Among 15 crystals that contain iridium, we want one whose net spin moment per atom is 0.92 μB, within 0.08 μB. The net spin moment per atom comes from PBE calculations in CP2K, one crystal at a time.

Here is the density of states near the Fermi level for each candidate, taken from earlier calculations.

```
candidate              DOS within 0.2 eV of the Fermi level (states/eV per atom)
MgMn2Ir (Ama2)                                                             0.811
CaMn5Ir2 (Amm2)                                                            0.901
Sr2IrS2O2 (I4/mmm)                                                         0.526
IrRu (CsCl type)                                                           1.742
FeNiIr2 (P4/mmm)                                                           1.172
Zr2VIr3Si3 (Amm2)                                                          0.514
Al2CoIr (P2_1)                                                             0.657
MnIrSb (half-Heusler)                                                      0.564
Al3CoNiIr (P3m1)                                                           0.406
Mn3Al3IrSn (P-6m2)                                                         0.765
Mn2HgIr4Ge (R-3m)                                                          0.575
Ag3Ir (Pnnm)                                                               0.552
Mn2PdIr (P4/mmm)                                                           0.658
MnIr3N (Pm-3m)                                                             0.820
Al5Co2Ir3 (C2/m)                                                           0.353
```

We use a trend from earlier results. In crystals that contain iridium, a higher density of states near the Fermi level usually comes with a larger net spin moment per atom.

1. The search begins with Mn3Al3IrSn, which gives 0.78 μB.
2. The result is too low, so we go to a higher density of states near the Fermi level. The next candidate is MnIr3N (density of states near the Fermi level 0.820 states/eV per atom). We get 0.94 μB.

The search ends here, after two runs. This is the crystal we looked for.